# Adjusting share of Se replaced by S to reach a target band gap for SnSe2 (I-42d)

Using the unnamed code with HSE12s, we determined which share of Se replaced by S brings the band gap of SnSe2 (I-42d) to 2.60 eV, allowing a deviation of 0.04 eV. The structures employed here were taken from earlier relaxations performed with r2SCAN. Runs are available at 0, 25, 50, 75 and 100 % and at no other settings.

The first run, at 25 %, gives 2.38 eV. Since the first value is below the target and its dependence on the setting is not yet known, a second run at 75 % was made. The result is 2.76 eV. From the last two runs, a linear estimate puts the target at approximately 54 %. At 50 %, the closest available setting, the value is 2.60 eV. This lies within the tolerance, and the search ends here.